Among 11 crystals that contain silicon, a crystal is sought whose elastic constant C44 equals 139.7 GPa to within 4.0 GPa. Candidates are calculated one after the other with r2SCAN in VASP.

For each candidate, the formation energy has been obtained in earlier calculations. These values are as follows.

```
candidate,structure,formation energy (eV/atom)
Si3Bi4,P-43m,0.309
NbSiAs,P4/nmm,-0.650
SiSn,R-3m,0.255
Nb3Si,Pm-3n,-0.407
SrSi2Ge2,P-3m1,-0.128
ZrCo2Si2,I4/mmm,-0.769
TaNbSi2,P4/mmm,-0.137
Mg2SiO4,spinel,-3.079
SiC,wurtzite,-0.357
Ca6SiGeO2,P4/mmm,-1.694
CoSi,P2_13,-0.505
```

Within crystals that contain silicon, earlier results show a lower elastic constant C44 mostly accompanying a higher formation energy, which guides the selection. For NbSiAs, the first candidate, the calculated elastic constant C44 is 66.3 GPa. Since the value is too low, a candidate with a lower formation energy follows, namely Ca6SiGeO2 with -1.694 eV/atom. The calculation gives 54.2 GPa. The value obtained for Ca6SiGeO2 departs from the target rather than approaching it. This shows that the formation energy is not the only relevant factor, and further candidates are considered. Since the value is too low, a candidate with a lower formation energy follows, namely Mg2SiO4 with -3.079 eV/atom. The calculation gives 142.3 GPa. This crystal is therefore the one sought, and the search ends.